## Matching a required Debye temperature within crystals of space group P4/mmm that contain oxygen

This section searches 12 crystals of space group P4/mmm that contain oxygen for a Debye temperature of 593 K ± 10 K. Calculations use SevenNet-l3i5 in SevenNet, one candidate at a time. For each candidate, the volume per atom from earlier calculations is listed below.

| candidate | volume per atom (Å³) |
|---|---|
| CsLaSb2O7 | 16.4 |
| SrNb2PbO6 | 13.8 |
| Ba3ZrSn2O9 | 14.9 |
| Ba2TiTaO6 | 13.7 |
| Ba2TiNbO6 | 13.8 |
| Ca6SiSnO2 | 21.9 |
| NaYGe2O6 | 10.8 |
| La2MgSiO6 | 11.3 |
| Ba2TiVO6 | 13.0 |
| BaCaZr2O6 | 14.9 |
| RbKNb2O6 | 13.6 |
| CaNb2PbO6 | 13.6 |

Among crystals of space group P4/mmm that contain oxygen, a larger volume per atom has mostly gone with a lower Debye temperature in earlier results, and the search uses this.

For BaCaZr2O6, the first candidate, the calculation gives 506 K. This is too low, so a crystal with a smaller volume per atom is next: Ba2TiVO6, with 13.0 Å³. It gives 478 K. For Ba2TiVO6, the deviation from the target increased despite the trend in volume per atom. The rule of thumb does not hold in every case. Since the value is below the target, NaYGe2O6 is chosen for its smaller volume per atom (10.8 Å³). Result: 646 K. Fitting a straight line to the last two points gives a volume per atom of about 11.5 Å³. La2MgSiO6, at 11.3 Å³, is the nearest match left. It yields 590 K. This is the crystal being searched for, and the search ends.